At which biaxial strain in the (100) plane does the minimum direct gap of HfTi3O8 (Cmmm) reach 1.989 eV, within 0.010 eV? Runs with optB88-vdW in VASP 6.6.1 answer this. Before these calculations, all structures had been relaxed with r2SCAN. The choice is limited to -3, -1.5, 0, +1.5 and +3 %, since calculations are possible at these settings and at no others.

Starting at 0 %, the result is 2.038 eV.
That lies above the target. To find the direction, a second run is made at -1.5 %, and it gives 2.094 eV.
The last two runs, joined by a straight line, point to about +1.3 %. At +1.5 %, the nearest available setting, the result is 1.985 eV.
This is within the tolerance. The search is complete after three runs.